**Adjusting the share of Ba replaced by Sr to bring Ba3Zr2SnO9 (Cmmm) to a target lattice parameter b**

Search for the share of Ba replaced by Sr that brings the lattice parameter b of Ba3Zr2SnO9 (Cmmm) to 17.7138 Å, within 0.0100 Å, using r2SCAN calculations in VASP. Possible settings for the runs: 0, 33.3, 66.7 and 100 % only.

Run 1, at 33.3 %, gives 17.6076 Å. The value is too low, but a single run gives no direction. Tried 0 % next and got 17.7140 Å.

That meets the target of 17.7138 Å within tolerance. No further runs needed. Interpolated between runs: 17.7138 Å exactly at roughly 0.1 %.